## Finding the biaxial strain in the plane normal to [001] that gives ZnSiP2 (chalcopyrite) the shortest interatomic distance we want

Our goal here is a shortest interatomic distance of 2.275 Å for ZnSiP2 (chalcopyrite), within 0.001 Å. We vary the biaxial strain in the plane normal to [001] and calculate each setting with PBE in the unnamed plane-wave code. Here the calculations cover -3.69, -2.84, -2.41, 0 and +0.54 % and no other settings.

At 0 %, our first calculation gives 2.272 Å.

Right now we are too low. Here the physics helps: stretching a crystal usually moves its atoms apart. That points us to +0.54 %, which gives 2.275 Å.

This one lands close enough to 2.275 Å, inside the tolerance, and the search ends.